**Matching a set formation energy within a group of crystals of space group Cm**

Goal: a formation energy of −2.65 eV/atom ± 0.10 eV/atom among 11 crystals of space group Cm. Candidates are calculated one by one (PBEsol, VASP 6.6.1). The mean atomic mass, already known, is listed for each candidate:

<table>
<tr><th>candidate</th><th>mean atomic mass (u)</th></tr>
<tr><td>Al3GaSb3As</td><td>73.86</td></tr>
<tr><td>Ga2SbP</td><td>73.05</td></tr>
<tr><td>Y2Al3SiSn</td><td>57.94</td></tr>
<tr><td>MgAlGaO4</td><td>26.43</td></tr>
<tr><td>Ta3VS10</td><td>65.31</td></tr>
<tr><td>Cd6SeS5</td><td>76.14</td></tr>
<tr><td>Ta3Nb2VN3</td><td>91.29</td></tr>
<tr><td>Sn2P2IBr</td><td>84.36</td></tr>
<tr><td>MgZn2SnO4</td><td>42.22</td></tr>
<tr><td>LuAl2InO6</td><td>43.97</td></tr>
<tr><td>Cu2TeS</td><td>71.69</td></tr>
</table>

Among crystals of space group Cm, a higher mean atomic mass has mostly gone with a higher formation energy in earlier results, and the choice follows this.

The first run, for Ta3VS10, gives −0.52 eV/atom.

Too high. Next is MgAlGaO4, whose mean atomic mass is lower (26.43 u). Result: −2.65 eV/atom.

This crystal is therefore the answer, found after two runs.